This memo describes a search for the biaxial strain in the (0001) plane at which Si5Ge (P3m1) has a minimum direct gap of 1.317 eV, with a tolerance of 0.020 eV. The calculations use optB88-vdW in CP2K. Calculations are available only at the following settings: 0, +0.75, +1.5 and +2.25 %.

At 0 %, the initial run gives 1.433 eV. The first run used the setting at one end of the available range, and its result was too high. Only settings on one side therefore remain, and the next run uses +0.75 %. It gives 1.327 eV. The result agrees with the target of 1.317 eV within the tolerance, so no further runs are needed.